The task is to find out at which share of Ga replaced by Al the lattice parameter c of BeGa2O4 (P2_1/m) equals 7.753 Å, within 0.020 Å, using calculations with MACE-MPA-0 in MACE. For this question, the runs are limited to 0, 25, 50, 75 and 100 %. Other settings cannot be computed here.

We start at 0 % and get 7.870 Å. Here is what we know so far: the first run used the end of the range, and its value is too high. The remaining settings all lie on one side of it. Trying 50 % next, we get 7.739 Å. Good, that lies within the tolerance of the target value. The search ends here. For exactly 7.753 Å, interpolation between the runs gives a setting of about 44.7 %.